To find a crystal among 11 films that contain aluminium whose ionisation energy equals 7.39 eV within 0.10 eV, we calculated the ionisation energy candidate by candidate using PBEsol in the unnamed plane-wave code.

Values of the band gap for all candidates are available from earlier calculations and are listed below.

```
candidate         crystal structure    film  band gap (eV)
AlIn4Sb5(010)                    Cm   9.1 Å          0.740
Al5As2P3(010)                  Imm2   9.8 Å          0.883
Al2In2P3N(11-20)               P3m1   7.7 Å          1.182
TaAlO4(001)                    C2/m  18.4 Å          3.840
GaAlN2(110)                  P4/mmm  12.4 Å          0.882
AlAsN2O(010)                     Cc   8.7 Å          2.124
K2NaAlF6(110)                 Fm-3m   5.7 Å          5.496
AlGa4P5(11-20)                  R3m   7.7 Å          1.148
ScAlIn2N4(010)                   Cm   8.5 Å          1.196
AlGa4Bi5(100)                  Imm2   9.0 Å          0.164
AlCu2BS4(100)                   I-4   7.6 Å          0.988
```

Earlier results for films that contain aluminium link a larger band gap to a higher ionisation energy in most cases, and this tendency served as a guide in choosing among them. We began with ScAlIn2N4(010), for which the calculation yields 4.92 eV. This is below the target, so we turned to a crystal with a larger band gap, namely K2NaAlF6(110) (5.496 eV), which gives 7.34 eV. This crystal is therefore the one sought, and the search ended after two runs.